# Memo: biaxial strain in the (11-20) plane needed to reach a target density for CoPd (P3m1)

This memo reports a search for the biaxial strain in the (11-20) plane at which CoPd (P3m1) has a density of 10.58 g/cm³, to within 0.02 g/cm³. All runs use MEAM in LAMMPS. Runs are available only at -1, 0, +1 and +2 %.

At 0 %, the starting point, the result is 10.50 g/cm³. The value so far is too low. Since stretching a crystal usually lowers its density, the next run moves to -1 %, which gives 10.59 g/cm³. Since this is within tolerance, the search ends after two runs.